**Locating a crystal with a chosen bulk modulus among crystals that contain oxygen**

We look for a crystal among 13 crystals that contain oxygen whose bulk modulus is 84 GPa, to within 4 GPa. Each candidate is calculated separately with MACE-MPA-0, using MACE.

Earlier calculations already give the volume per atom for every candidate. These values are collected in the following table.

```
candidate     structure  volume per atom (Å³)
MgZrHfO5           Amm2                13.819
ZnO            wurtzite                12.416
YTaO4              Cmmm                13.592
Zr2TiSiO8          Cmmm                11.243
BaSrZrGeO6        F-43m                13.305
NaNb2FeO6        P4/mmm                12.928
MgPbO3              R3c                12.501
Ba2YTaO6         P4/mmm                15.787
Zr6HfGeO16           C2                11.592
Ba4ZnCu2HgO8     I4/mmm                18.488
BaNb2O6           P-31m                16.346
GaIn2Cu3O6        P-3m1                13.404
DyTaO4             P2/c                12.600
```

For crystals that contain oxygen, earlier results indicate that the bulk modulus is mostly lower when the volume per atom is larger. The next candidate is chosen with this in mind.

The first calculation, for Ba2YTaO6, gives 127 GPa.

We are above the target and go to a larger volume per atom: the calculation for Ba4ZnCu2HgO8, with a volume per atom of 18.488 Å³, yields 62 GPa.

That is too low, so a crystal with a smaller volume per atom is next: BaNb2O6, with a volume per atom of 16.346 Å³. It gives 82 GPa.

The search is complete: this is the crystal we were after, found after three runs.